This example asks at which biaxial strain in the (001) plane the in-plane stress of Li2W2O7 (P-1) equals -1.70 GPa, to within 0.20 GPa. We answer it by calculations in Quantum ESPRESSO 7.5 with PBEsol. Calculations are available only at the following settings: -2, -1, +1 and +2 %.

At +2 %, the first calculation gives 2.31 GPa. The value so far is too high. Since more stretching needs more tensile stress, the next setting should lie on the side this indicates, so we try -1 %. It gives -1.17 GPa. The direction was right, but the step was too small. A run further on, at -2 %, gives -2.32 GPa. No available setting meets the target. The neighbouring settings -2 % and -1 % give results on either side of -1.70 GPa, yet both fall outside the tolerance. The nearest is -1 %, with -1.17 GPa, and linear interpolation between the two places the target at about -1.5 %.